# Value of the biaxial strain in the (0001) plane for a chosen band gap in GaAsO4 (P3_121)

At which biaxial strain in the (0001) plane does the band gap of GaAsO4 (P3_121) reach 4.930 eV, within 0.002 eV? HSE06@PBE calculations in GPAW 26.7.0 answer this. The geometries used here had been relaxed with PBE. Calculations are available only at the following settings: -2, -1, 0, +1 and +2 %.

A first run is made at 0 %. It gives 4.906 eV.

The value is too low. With only one run the direction is unknown, so a second run follows at +1 %, giving 4.872 eV.

The last two runs, joined by a straight line, meet the target at about -0.7 %. The run at -1 %, the nearest available, gives 4.931 eV.

This is within the tolerance, which ends the search after three runs.